For BN (P-6m2) we set out to find the biaxial strain in the (0001) plane at which its volume per atom reaches 9.74 Å³, within 0.04 Å³, by calculation with rev-vdW-DF2 in Quantum ESPRESSO. The calculations could only be carried out at 0, +1.5, +3 and +4.5 %, so the answer has to be read from these settings.

The first run, at 0 %, gave 8.91 Å³. Since stretching a crystal usually gives it more volume, and the value found so far was too low, the search shifted to +1.5 %, where the result was 9.18 Å³. A linear estimate from the latest two points places the target at roughly +4.6 %, and the run at the nearest setting, +4.5 %, returned 9.72 Å³. This lies within the tolerance, so the search ended here after three runs.